**Finding which of the crystals of space group C222_1 reach a wanted minimum direct gap**

The aim is to find which of 12 crystals of space group C222_1 has a minimum direct gap of 2.8 eV, within 0.1 eV. The minimum direct gap is calculated for one candidate at a time, with r2SCAN in VASP 6.6.1. The structures were not relaxed at the level used here. They were relaxed beforehand with PBEsol. The candidates and their known mean atomic masses are listed below.

| candidate | mean atomic mass (u) |
|---|---|
| Na2ZnSnO4 | 36.8 |
| LaAs3O9 | 39.1 |
| Ga2InP3 | 57.9 |
| Ga2InAs3 | 79.8 |
| LaSb3O9 | 49.9 |
| GeO2 | 34.9 |
| SnO2 | 50.2 |
| Ga2InSb3 | 103.3 |
| Ga2InN3 | 49.4 |
| NaLiAl2Se4 | 50.0 |
| Na2ZnSiO4 | 25.4 |
| LaN3O9 | 25.0 |

The choice of candidates rests on earlier results for crystals of space group C222_1. In these, the minimum direct gap is mostly smaller where the mean atomic mass is higher. The first calculation is for NaLiAl2Se4. It yields a minimum direct gap of 3.2 eV. Since the result is too high, Ga2InP3 is chosen next for its higher mean atomic mass of 57.9 u. It yields 1.8 eV. A straight line through the last two points indicates a mean atomic mass of about 52.3 u, and SnO2, whose mean atomic mass of 50.2 u is the nearest among the rest, returns 2.8 eV. With this result, the target of 2.8 eV is met within the tolerance. The crystal sought has thus been found.